## Screening crystals of three elements for a target minimum direct gap

This search covers 10 crystals of three elements. The aim is a minimum direct gap of 0.47 eV, within 0.10 eV, calculated with AM05 in VASP, one crystal after another. We take structures that were relaxed beforehand with r2SCAN, not with the method of these calculations.

The mean atomic mass is already known for every candidate:

| candidate | structure | mean atomic mass (u) |
|---|---|---|
| Cd3Te2S | Cm | 104.08 |
| Mg5Zn2O7 | C2/m | 26.02 |
| Cd2HgF6 | P-3m1 | 59.93 |
| SrHfO3 | R-3 | 62.82 |
| AlIn5P6 | Cm | 65.58 |
| Zr3Ge3N8 | C2 | 43.12 |
| Mg4Te3S | Cm | 64.01 |
| HfSnS4 | Imma | 70.91 |
| ScInO3 | R-3c | 41.55 |
| LaTaO4 | P2_1/c | 63.98 |

The choice follows a trend from earlier results: in crystals of three elements, the mean atomic mass and minimum direct gap mostly move in opposite directions, so a higher mean atomic mass points to a smaller minimum direct gap. We start with Cd3Te2S and get 0.28 eV. Since the value is too low, we try HfSnS4, which has a lower mean atomic mass (70.91 u). Result: 0.40 eV. This is the crystal we want, and the search ends.